## ZrN (rock salt): finding the share of N replaced by C that gives the wanted mean nearest-neighbour distance

For ZrN (rock salt), at which share of N replaced by C does the mean nearest-neighbour distance come to 2.2989 Å within 0.0030 Å? This is settled by PBE calculations in VASP 6.6.1. The set-up allows 0, 33.3, 66.7 and 100 % only, so any answer has to come from one of these.

First run at 100 %: 2.3551 Å. As the opening run used the end-most setting and the result was too high, the search can only go one way from here. 33.3 % gave 2.3084 Å. Right direction, too short a step. Moving on to 0 % gives 2.2974 Å. Inside the tolerance, so no further runs are needed. Three runs in all. For the record, interpolation gives about 4.5 % as the setting for exactly 2.2989 Å.